Here the thickness of a film with (110) faces is varied until the calculated work function of Ni (fcc) lies within 0.005 eV of 4.653 eV. All runs use PBEsol in GPAW 26.7.0. Calculations are limited to a fixed set of settings, namely 3.7, 7.3, 11 and 14.7 Å.

The search begins at 7.3 Å, where the calculation gives 4.590 eV. The value lies below the target. Since one run alone does not reveal the direction, a second run is made at 14.7 Å, which gives 4.670 eV. The runs at 7.3 Å and 14.7 Å fall on either side of the target, so 11 Å is tried between them, giving 4.654 eV. With this, the target of 4.653 eV is met within the tolerance, and no further runs are needed.